One candidate at a time, the effective hole mass of 13 sheets that contain selenium is calculated with PBE+D3(BJ) in VASP until one lies within 0.030 mₑ of 0.744 mₑ. From earlier calculations, the minimum direct gaps of the candidates are as follows.

| candidate | form | minimum direct gap (eV) |
|---|---|---|
| W5Se4S6 | 2 layers | 1.628 |
| Pt2Sn2SeS7 | 2 layers | 1.351 |
| Hf2SnSe3S3 | single layer | 0.901 |
| Sb6Te6Se2S | 2 layers | 0.405 |
| GaIn5Te2Se4 | single layer | 1.083 |
| BiSb3Te2Se4 | 2 layers | 0.514 |
| MoTeSe | 4 layers | 1.295 |
| Bi2Sb2Te2Se3S | 2 layers | 0.646 |
| GaIn5Se5S | single layer | 1.788 |
| GaInSe3 | single layer | 0.477 |
| HgSnSe2 | single layer | 1.392 |
| Bi2Sb2Te4SeS | 2 layers | 0.445 |
| Sn5SeS9 | 2 layers | 1.108 |

Guiding the choice is a trend seen in earlier results for sheets that contain selenium, where a larger minimum direct gap mostly goes with a larger effective hole mass. The search opens with BiSb3Te2Se4, which gives 0.276 mₑ. This is too low, so a crystal with a larger minimum direct gap is next: Hf2SnSe3S3, with 0.901 eV. It gives 0.233 mₑ. Moving away from the target, the result for Hf2SnSe3S3 goes against the rule of thumb, and the minimum direct gap is evidently not all that counts. The search goes on. Since the result is below the target, the next candidate has a larger minimum direct gap. The choice is Sn5SeS9 (1.108 eV), which gives 0.461 mₑ. Drawing a straight line through the two latest results gives a minimum direct gap of about 1.365 eV. Among the remaining crystals, Pt2Sn2SeS7 (1.351 eV) is nearest, with a result of 0.955 mₑ. Linear estimation from the last two results suggests a minimum direct gap of about 1.247 eV. With 1.295 eV, MoTeSe is the nearest candidate left. It yields 0.743 mₑ. That value lies close enough to 0.744 mₑ, and this crystal ends the search after five runs.